Locating the pressure at which H3C4S2NO (P-1) reaches a set density

For H3C4S2NO (P-1), we look for the pressure at which the density equals 2.101 g/cm³ to within 0.020 g/cm³. Each run uses HSE06+D3 in VASP 6.6.1. The setting can take the values 0, 2, 4 and 6 GPa, and runs at intermediate settings are not possible.

The search begins at 2 GPa, which gives 1.945 g/cm³. The current result is too low, and pressure raises the density. The search accordingly continues with 4 GPa and obtains 2.094 g/cm³. That meets the target of 2.101 g/cm³ within the tolerance. The search ends after two runs.